**Screening of crystals that contain gold by maximum zone-centre phonon frequency without LO shift**

Among 13 crystals that contain gold, a crystal with a maximum zone-centre phonon frequency without LO shift of 225 cm⁻¹, to within 8 cm⁻¹, was sought. Candidates were calculated one after another with PET-OMat-S, using UPET 0.3.1. The following table gives the mean atomic mass of each candidate, which was known before the search began.

| candidate | mean atomic mass (u) |
|---|---|
| MnAu5 (Cmmm) | 173 |
| Mg6AuSb (Amm2) | 58 |
| GaAuPd2 (P4_2/mmc) | 120 |
| Al3CoAu (P3m1) | 67 |
| InAgAu4Sn6 (P3m1) | 144 |
| Al3GaAu2 (Pmmm) | 91 |
| CoAuTe4 (P2_1/c) | 128 |
| ZnNiAuPt (F-43m) | 129 |
| Al4AuPt (Cccm) | 83 |
| Cu6Au (R-3m) | 83 |
| Ga2NiAu (P3m1) | 99 |
| InAu2BS4 (I-4) | 81 |
| InAuSn3 (Cc) | 134 |

Earlier work on crystals that contain gold had shown a general tendency for a higher mean atomic mass to accompany a lower maximum zone-centre phonon frequency without LO shift, and the search followed this tendency. Starting with InAuSn3, the calculation gave 130 cm⁻¹. As the value fell short of the target, the next candidate was GaAuPd2, whose mean atomic mass was lower at 120 u. The result was 222 cm⁻¹. This crystal matched the target of 225 cm⁻¹, and the search ended after two runs.